### Searching crystals that contain tin for a target volume per atom

The task is to find, among 11 crystals that contain tin, a crystal with a volume per atom of 16.23 Å³, to within 0.70 Å³, calculating one candidate at a time with LDA in VASP 6.6.1.

Here is the mean atomic mass for each candidate, known before we start:

<table>
<tr><th>candidate</th><th>structure</th><th>mean atomic mass (u)</th></tr>
<tr><td>Sr2TiSnO6</td><td>Amm2</td><td>43.78</td></tr>
<tr><td>HfSnO4</td><td>Cc</td><td>60.20</td></tr>
<tr><td>PdSn2</td><td>fluorite</td><td>114.61</td></tr>
<tr><td>CoAg2Sn</td><td>Heusler</td><td>98.35</td></tr>
<tr><td>MgCdSn2O4</td><td>Pm</td><td>54.77</td></tr>
<tr><td>Co5AgSn2</td><td>Pm</td><td>79.99</td></tr>
<tr><td>Si3SnC4</td><td>P-43m</td><td>31.38</td></tr>
<tr><td>Sn2CO</td><td>R-3m</td><td>66.36</td></tr>
<tr><td>SiSnS4</td><td>P-3m1</td><td>45.84</td></tr>
<tr><td>Si7SnC8</td><td>F-43m</td><td>25.71</td></tr>
<tr><td>Sr2SnPbO6</td><td>Fm-3m</td><td>59.71</td></tr>
</table>

Earlier results for crystals that contain tin show that a higher mean atomic mass mostly goes with a larger volume per atom, and we use that to pick the next candidate.

Our first pick is Si3SnC4. It comes out at 11.40 Å³.

Since that is too low, Sr2TiSnO6, with a higher mean atomic mass of 43.78 u, is next. Result: 12.34 Å³.

The linear estimate from the last two results is a mean atomic mass of about 95.09 u. Of those left, CoAg2Sn is nearest, with 98.35 u, and it comes out at 15.75 Å³.

So this is the crystal we were looking for.